The reflectance at 589 nm of ZnSnP2 (I-42d) is to be brought to 31.30 %, within 0.04 %, by adjusting the biaxial strain in the (001) plane. Each run is an r2SCAN (shifted to the B3LYP gap) calculation in VASP. Only the settings -2, -1, 0, +1 and +2 % may be used for the runs.

Starting at 0 %, one obtains 30.98 %. The value falls short of the target. As one run does not reveal the direction, +1 % is tried next, giving 31.04 %. The change was in the right direction but too small, and +2 %, further along, is tried next, giving 31.28 %. The result meets the target within the tolerance, and the search stops here, after three runs.